This search asks at which pressure AlBN2 (P3m1) reaches a maximum zone-centre phonon frequency without LO shift of 1055 cm⁻¹, within 3 cm⁻¹. VASP with LDA supplies the values. The available runs use 0, 2, 4 and 8 GPa, and nothing lies in between.

The search begins at 0 GPa, which gives 1036 cm⁻¹.

The search starts at the end of the available range, but the value there is too low. As a result, every remaining candidate lies on one side, and 4 GPa comes next. It yields 1049 cm⁻¹.

Still not far enough, so the search moves further to 8 GPa, which gives 1062 cm⁻¹.

The search ends without a setting that fits. The results for the neighbours 4 GPa and 8 GPa enclose the target of 1055 cm⁻¹, but each misses it by more than the tolerance. The best available choice is 4 GPa, which gives 1049 cm⁻¹, while a straight line between the two points reaches 1055 cm⁻¹ at about 5.8 GPa.

The following table collects all the runs from this section in the order of calculation.

```
pressure (GPa)  max. phonon at Γ, no LO shift (cm⁻¹)
0                                               1036
4                                               1049
8                                               1062
```